Share of S replaced by Se as a handle on the maximum gap near the Fermi level of SiS2 (CdI2 type)

At which share of S replaced by Se does the maximum gap near the Fermi level of SiS2 (CdI2 type) reach 2.261 eV, to within 0.007 eV? We answer this with HSE06+D3 calculations in VASP. We can run the calculations at 0, 2.08, 3.12 and 5.56 %, and at no other settings.

The first run, at 5.56 %, gives 2.121 eV. Starting from an extreme setting gave a value that is too low. That leaves settings on one side only, and the next run, with 3.12 %, gives 2.139 eV. We are closer, but not there yet. Going further, to 2.08 %, gives 2.160 eV. The last step went the right way but not far enough, so we go further, to 0 %. It gives 2.261 eV. The result lies within the tolerance, and the search is done after four runs.